# Finding the biaxial strain in the (001) plane that gives SrTiO3 (I4/mcm) a chosen minimum direct gap

My aim was to find the biaxial strain in the (001) plane for which the minimum direct gap of SrTiO3 (I4/mcm) comes to 2.11 eV with an accuracy of 0.02 eV. I did this with PBE in CP2K. My calculations are limited to the settings -3.6, -2.4, -1.2 and 0 %.

At 0 %, where I began, the value came out as 1.79 eV.

Since I had started at one end of the range and the result was too low, I could only move in one direction. I chose -1.2 % next, and it gave 1.88 eV.

The straight line through the two most recent points meets the target at about -4.3 %, so I chose -3.6 % as the nearest possible setting. This gave 2.10 eV.

Since this lies within the tolerance, I took it as the final result and stopped.